The task is to find the pressure that brings the band gap of Y8Te3SO8 (P4/mmm) to 2.76 eV, within 0.01 eV. Each run uses PBE0@PBE in GPAW 26.7.0. The calculations use crystal structures relaxed beforehand with another method, PBEsol. Only the settings 0, 2, 4 and 8 GPa are available for this search.

The initial setting is 0 GPa, and the result is 2.65 eV. The opening run takes the outermost setting and falls short of the target. No setting lies further out, so the next candidate is 4 GPa. It gives 2.70 eV.

A straight line through the last two runs reaches the target at about 8.8 GPa. The nearest available setting is 8 GPa, and it gives 2.76 eV. This result is close enough to 2.76 eV, and the search ends after three runs.